The goal is a density of 7.029 g/cm³ for NdOF (R-3m), give or take 0.020 g/cm³. The question is what biaxial strain in the (0001) plane gets there. We use PBEsol calculations in VASP to find out. Runs were possible at a fixed set of settings only. These were -4.5, -3, -1.5 and 0 %.

We start at 0 %. The result is 6.921 g/cm³.

The search tries -1.5 % next and gets 7.029 g/cm³. The reason for this choice is simple. The value was too low, and stretching a crystal usually lowers its density. The value is within the tolerance. No further runs are needed.